Matching a wanted net spin moment per atom within crystals that contain nitrogen

Among 14 crystals that contain nitrogen, we look for one whose net spin moment per atom equals 0.560 μB, within 0.030 μB, calculating one candidate after another with r2SCAN in the unnamed plane-wave code. A relaxation with PBEsol precedes these calculations and supplies the crystal structures.

The table below collects the density of states near the Fermi level of the candidates from earlier calculations.

| candidate | structure | DOS within 0.2 eV of the Fermi level (states/eV per atom) |
|---|---|---|
| Ta2Cr3CN4 | Amm2 | 0.31 |
| Ti3CrCN3 | Cm | 0.26 |
| Cd2Co3Ni3N2 | Pmmm | 0.46 |
| Nb4CrN5 | I4/mmm | 0.41 |
| Ti2Cr2MoN5 | R3m | 0.38 |
| VNF | Cmmm | 0.13 |
| Ni8CN | P4/mmm | 1.22 |
| Fe2Mo2N | P4/mmm | 0.83 |
| Cd2Co3Ni3N2 | P-4m2 | 0.47 |
| CrW2MoN4 | Cm | 0.44 |
| NbCrN2 | R-3m | 0.48 |
| Co3BN3 | P4/mmm | 0.64 |
| ZrCrCN | P3m1 | 0.58 |
| Mn3BN3 | P4/mmm | 0.44 |

Earlier results for crystals that contain nitrogen show that those with a higher density of states near the Fermi level mostly have a larger net spin moment per atom. This guides the choice of the next candidate.

First, we calculate NbCrN2 and obtain 0.482 μB. Too low, so we turn to ZrCrCN, whose density of states near the Fermi level of 0.58 states/eV per atom is higher. It gives 0.555 μB. The search therefore ends with this crystal as the one sought.